### Which of the crystals of space group I-4 reaches the wanted band gap

Among 12 crystals of space group I-4, which has a band gap of 1.606 eV, within 0.100 eV? To find out, we calculated the band gap of one candidate at a time with PBEsol in SIESTA.

Below, the candidates are listed together with their volume per atom from earlier calculations.

\begin{tabular}{lr}
\hline
candidate & volume per atom (Å³) \\
\hline
ZnGaInTe4 & 31.8 \\
ZnHg4Te4Se & 31.3 \\
BaSrHfSnO6 & 13.9 \\
GaAuSiSe4 & 24.7 \\
Ga4Si2SeS & 22.6 \\
AgSiBO4 & 11.2 \\
GaInCu2S4 & 19.8 \\
CaMgMo2Se8 & 25.3 \\
Ga2AgAuS4 & 21.3 \\
AlCu2BSe4 & 19.4 \\
LiSnBO4 & 11.2 \\
Ca2TiGeP4 & 22.5 \\
\hline
\end{tabular}

The choice is guided by earlier results for crystals of space group I-4: those with a larger volume per atom mostly have a smaller band gap.

The search begins with ZnHg4Te4Se. Its band gap is 0.000 eV. This is too low, so the next candidate should have a smaller volume per atom. We chose Ca2TiGeP4, with a volume per atom of 22.5 Å³, which gives 0.000 eV. This is below the target, so we turned to BaSrHfSnO6, whose volume per atom of 13.9 Å³ is smaller. Its result is 3.770 eV. A straight line through the last two results puts the target at a volume per atom of about 18.8 Å³. Of the candidates left, AlCu2BSe4 comes nearest (19.4 Å³), and it gives 1.541 eV. This crystal satisfies the target of 1.606 eV, which ends the search.